Our task is to locate the pressure that brings the density of HgS (P3_121) to 9.51 g/cm³, within 0.03 g/cm³, by means of PBEsol calculations in VASP. Calculations are available only at the following settings: 0, 1, 2 and 4 GPa.

At 2 GPa, the initial run gives 9.65 g/cm³. We know from physics that pressure raises the density. With the present value too high, the appropriate next setting is 0 GPa, and the calculation there gives 9.38 g/cm³. A straight line through the last two runs reaches the target at about 1.0 GPa. The nearest available setting is 1 GPa, which gives 9.52 g/cm³. The value 9.52 g/cm³, found at 1 GPa, satisfies the condition, and the search is complete after three runs.